### Identifying a crystal with a specified mean nearest-neighbour distance among crystals of space group P-6m2

We looked for a mean nearest-neighbour distance of 2.6319 Å, within 0.0300 Å, among 10 crystals of space group P-6m2. One candidate at a time was calculated with LDA in Quantum ESPRESSO. The following table lists the mean atomic mass, which is known for every candidate.

| candidate | mean atomic mass (u) |
|---|---|
| WMoTe4 | 132 |
| TaNbC2 | 74 |
| NbWTe2Se2 | 115 |
| ZrMoN2 | 54 |
| VCr2N3 | 33 |
| AlBN2 | 16 |
| GaInNi4 | 70 |
| AlBAs2 | 47 |
| AlBP2 | 25 |
| WSeS | 98 |

In earlier results for crystals of space group P-6m2, crystals whose mean atomic mass is higher mostly have a larger mean nearest-neighbour distance. We rely on this trend when selecting candidates.

The first calculation, for WMoTe4, gave 2.7051 Å. The value was too high. The next candidate, WSeS, has a lower mean atomic mass of 98 u, and it gave 2.4512 Å. Drawing a straight line through the last two results gives a mean atomic mass of about 122 u for the target. We chose NbWTe2Se2, at 115 u, and obtained 2.6407 Å. It is therefore the crystal that was looked for. The search required three runs.